## Ga2AsP (P-4m2): which biaxial strain in the (001) plane gave the density we were after

We used tblite with GFN1-xTB to work out which biaxial strain in the (001) plane gave Ga2AsP (P-4m2) a density of 4.47 g/cm³, allowing 0.01 g/cm³ either way. Only the settings -1.6, -0.8, 0, +0.8 and +1.6 % are admissible for the calculations.

At 0 %, the starting point, the calculation gave 4.40 g/cm³.

At this point the value was too low. We knew that stretching a crystal usually lowers its density, so we moved to -0.8 %, which gave 4.43 g/cm³.

We drew a straight line through the last two points, which hit the target near -1.87 %. We ran at -1.6 %, the closest setting we had, and got 4.47 g/cm³.

This result was close enough to the target of 4.47 g/cm³, and the search ended after three runs.

The table below lists every run described above, in the order they were made.

```
strain (%)  density (g/cm³)
0                      4.40
-0.8                   4.43
-1.6                   4.47
```